Adjusting biaxial strain in the (001) plane to reach a target minimum direct gap for Sr2LaNbO6 (Pmm2)

Using GPAW 26.7.0 with PBE0@PBE, we determined which biaxial strain in the (001) plane brings the minimum direct gap of Sr2LaNbO6 (Pmm2) to 5.155 eV, allowing a deviation of 0.020 eV. The crystal structures had previously been relaxed with PBEsol. Runs are available at -3, -1.5, 0, +1.5 and +3 % and at no other settings.

Starting at 0 %, we obtain 5.055 eV.

Since the first value is below the target and its dependence on the setting is not yet known, a second run at +3 % was made. The result is 4.787 eV.

A linear estimate based on the last two points places the target near −1.1 %. We therefore ran at −1.5 %, the closest setting available, and obtained 5.162 eV.

As this falls within the tolerance, the search stops, having taken three runs in total.